Our target is a Fermi velocity of 14.84 ×10⁵ m/s for Al (fcc), with a tolerance of 0.01 ×10⁵ m/s. The quantity to vary is the shear strain between [001] and [110]. Calculations are done with PBEsol in SIESTA 5.4.2. Only the settings 0, +1.12, +2.25 and +3.38 % are available for the calculations.

At 0 %, the calculation gives 14.98 ×10⁵ m/s.

The first setting lies at the end of the range. Its value is too high. So the search continues on the one side that is left, with +2.25 %. This gives 14.84 ×10⁵ m/s.

The tolerance is met. The search took two runs.